We seek, among 11 crystals that contain niobium, a crystal whose density of states near the Fermi level equals 0.667 states/eV per atom to within 0.020 states/eV per atom, calculating the density of states near the Fermi level of each candidate in turn with VASP using PBEsol. For each of the candidates, the mean nearest-neighbour distance has already been calculated in earlier work, and these values are collected in the table below.

| candidate | structure | mean nearest-neighbour distance (Å) |
|---|---|---|
| Sc2ZrNbAg4 | Pmm2 | 2.8826 |
| Zr5Nb | Pmm2 | 2.8999 |
| Nb2N | P-31m | 2.1452 |
| NbSi4Ge4C | R3m | 2.2562 |
| NbWMo5 | Fmm2 | 2.7096 |
| NbAl2Co | P4/mmm | 2.7093 |
| Ti2Ta2Nb2C3 | C2/m | 2.1250 |
| Nb2C | P-3m1 | 2.1796 |
| Ti3NbSi2C2 | Pmm2 | 2.2675 |
| Ti2NbP2C | P3m1 | 2.3230 |
| Hf2Nb2VN5 | I4/mmm | 2.1183 |

Among crystals that contain niobium, earlier results indicate that a larger mean nearest-neighbour distance mostly goes together with a higher density of states near the Fermi level, which served as a guide in selecting the next candidate.

1. The first candidate is Zr5Nb, whose density of states near the Fermi level comes out as 1.140 states/eV per atom.
2. Too high a result leads next to Ti3NbSi2C2, whose mean nearest-neighbour distance of 2.2675 Å is smaller, and the calculation gives 0.656 states/eV per atom.

The crystal thus satisfies the requirement, and the search concluded after two runs.